## Crystals of space group Pmm2: selection by density

Question: which of 8 crystals of space group Pmm2 has a density of 10.990 g/cm³, within 0.100 g/cm³? The density is calculated with EAM in LAMMPS 22 Jul 2025, one candidate at a time.

The table lists the known mean atomic mass of each candidate.

```
candidate    mean atomic mass (u)
FeCo2Pt                      92.2
FeCo2Pd                      70.0
CoCu5AgPt                    85.0
FeNi                         57.3
FeCo2Ni                      58.1
Fe4Ni2PdPt                   80.3
Co3Ni3Cu2                    60.0
Fe3Co4Pd4Pt                  85.3
```

The choice uses a trend from earlier results for crystals of space group Pmm2: where the mean atomic mass is higher, the density is mostly higher.

First candidate: FeNi, with 8.419 g/cm³. Too low, so next a crystal with a higher mean atomic mass: CoCu5AgPt, at 85.0 u. It gives 11.222 g/cm³. Drawing a straight line through the last two results gives a mean atomic mass of about 82.7 u. The closest remaining crystal is Fe4Ni2PdPt, at 80.3 u, with 11.029 g/cm³. This crystal meets the target 10.990 g/cm³, and the search ends.